Picking out a crystal with the right minimum direct gap from crystals that contain nitrogen

Here we search among 9 crystals that contain nitrogen for a minimum direct gap of 5.7 eV. A result within 0.2 eV counts as a match. We calculate the candidates one after another with PBEsol in the unnamed plane-wave code. The following table gives one value per candidate: its volume per atom, as found in earlier calculations.

```json
[
  {"candidate": "VZn2N3", "structure": "Cmc2_1", "volume per atom (Å³)": 11.33},
  {"candidate": "Mg2NbN3", "structure": "C2/c", "volume per atom (Å³)": 12.19},
  {"candidate": "BN", "structure": "wurtzite", "volume per atom (Å³)": 5.88},
  {"candidate": "Si3N4", "structure": "Fd-3m", "volume per atom (Å³)": 8.29},
  {"candidate": "Be3N2", "structure": "P6_3/mmc", "volume per atom (Å³)": 6.77},
  {"candidate": "BN", "structure": "P4_2/mnm", "volume per atom (Å³)": 6.14},
  {"candidate": "GaN", "structure": "P4_2/mnm", "volume per atom (Å³)": 11.91},
  {"candidate": "AlN", "structure": "P4_2/mnm", "volume per atom (Å³)": 10.89},
  {"candidate": "LaMoN3", "structure": "R3c", "volume per atom (Å³)": 12.70}
]
```

Earlier results for crystals that contain nitrogen show that those with a larger volume per atom mostly have a smaller minimum direct gap. We can use this to guide our choice among the candidates.

Our first choice is LaMoN3, and the calculation gives 1.3 eV. Since the value is too low, a crystal with a smaller volume per atom is chosen next. This is Be3N2, with 6.77 Å³, and it gives 4.7 eV. Too low. So the next pick has a smaller volume per atom. BN (wurtzite), with 5.88 Å³, gives 8.2 eV. From a straight line through the two most recent results, we aim for a volume per atom of about 6.52 Å³. The nearest candidate left is BN (P4_2/mnm), at 6.14 Å³, and the calculation gives 5.7 eV. This matches the target of 5.7 eV, so this crystal is the one we were looking for. The search took four runs.